The task was to determine the biaxial strain in the (0001) plane that brings the minimum direct gap of Ga3InO6 (R3) to 3.02 eV within 0.01 eV. I used r2SCAN in GPAW for this. Before these calculations, the structures were relaxed with PBEsol. Only the settings -2.4, -1.6, -0.8 and 0 % can be run, and no values in between.

The first run, at 0 %, gave 2.94 eV. −0.8 % was tried next, because the first run, made at the end of the range of settings, gave a value that was too low and left candidates on one side only. It gave 3.02 eV. As this is within the tolerance, no further runs were needed. The search took two runs in total.